Adjusting pressure to reach a specified lattice parameter a in Y8Te3SO8 (P4/mmm)

At which pressure does the lattice parameter a of Y8Te3SO8 (P4/mmm) reach 3.8290 Å, within 0.0040 Å? Calculations with PBEsol in Quantum ESPRESSO are used to find it. Calculations are limited to 0, 2, 4 and 8 GPa.

At 0 GPa, the result is 3.8515 Å. The result so far is too high, and pressure usually shortens the lattice parameters. This points to 2 GPa. Result: 3.8283 Å. That meets the target of 3.8290 Å. Search complete.